Our goal is to find, among 8 crystals that contain arsenic, a crystal with a minimum optical phonon frequency of 41 cm⁻¹, to within 3 cm⁻¹. The minimum optical phonon frequency is calculated with PET-OMat-S in UPET 0.3.1, one candidate at a time.

We start from what earlier calculations tell us about the bulk modulus of each candidate:

| candidate | bulk modulus (GPa) |
|---|---|
| Al5AsP3N (Cm) | 86.2 |
| B3AsPN (P3m1) | 165.2 |
| Cs3SbAsBr9 (P3m1) | 8.9 |
| Ti4MoAs4C (P3m1) | 135.2 |
| Ga4Sb2AsP (Pm) | 52.6 |
| Al2Ga3SbAs4 (R3m) | 59.1 |
| In3As2P (P3m1) | 51.2 |
| Al4As2PN (P-42m) | 88.5 |

Earlier results for crystals that contain arsenic show that those with a higher bulk modulus mostly have a higher minimum optical phonon frequency, and we use this to guide the choice.

First up is Al5AsP3N, with a minimum optical phonon frequency of 85 cm⁻¹.

The result exceeds the target. The next choice, In3As2P, has a lower bulk modulus of 51.2 GPa and gives 40 cm⁻¹.

So this crystal is the one we wanted, and we are done.